Adjusting strain along [100] under uniaxial stress to reach a chosen volume per atom in Fe2Ni9Pt (P4/mmm)

Goal: a volume per atom of 11.329 Å³ (tolerance 0.006 Å³) for Fe2Ni9Pt (P4/mmm), by adjusting the strain along [100] under uniaxial stress. Method: PET-OMat-S in UPET. Calculations can be carried out at -2, -1, 0, +1 and +2 % and at no other setting.

I began with a run at 0 %, which gave 11.382 Å³. The value so far is too high. Since stretching a crystal usually gives it more volume, I moved to -2 %, which gave 11.326 Å³. The result lies within the tolerance of the target, so no further runs are needed. I estimate by interpolation that exactly 11.329 Å³ is reached at about -1.89 %.